I search for the strain along [100] under uniaxial stress that gives FeCoNi2B4 (Pm) a mean nearest-neighbour distance of 1.943 Å, within 0.001 Å. The runs use SevenNet-l3i5 in SevenNet. I can run the calculations at -3.6, -2.4, -1.2 and 0 % and at no other settings.

Starting at 0 %, I get a value of 1.956 Å. So far the value comes out too high. I choose −2.4 % next because stretching a crystal usually moves its atoms apart, and it gives 1.944 Å. That result is close enough to 1.943 Å, and the search ends after two runs.